# Selecting among crystals of two elements by lattice thermal conductivity at 300 K

The question to be answered is which of 12 crystals of two elements has a lattice thermal conductivity at 300 K of 305 W/(m K), within 8 W/(m K). The lattice thermal conductivity at 300 K is calculated for one candidate at a time with PET-OMAD-S in UPET.

The table below lists the Debye temperature of the candidates, taken from earlier calculations.

| candidate | structure | elastic Debye temperature (K) |
|---|---|---|
| CdF2 | fluorite | 301 |
| MgSe | wurtzite | 210 |
| Si9Ge | I-4 | 523 |
| BaS | rock salt | 243 |
| CdS | wurtzite | 213 |
| BeTe | wurtzite | 330 |
| SrSe | rock salt | 255 |
| AlN | zinc blende | 898 |
| TiO2 | P2_1/c | 726 |
| CdTe | wurtzite | 155 |
| Ga2O3 | R-3c | 593 |
| BeS | zinc blende | 694 |

Earlier results for crystals of two elements show that those with a higher Debye temperature mostly have a higher lattice thermal conductivity at 300 K. This is used to guide the choice of the next candidate. The search is begun with Si9Ge, for which 38 W/(m K) is obtained. A value below the target calls for a crystal with a higher Debye temperature. The choice falls on AlN (898 K), which yields 310 W/(m K). Since the target of 305 W/(m K) is met within the tolerance, this crystal is taken as the answer.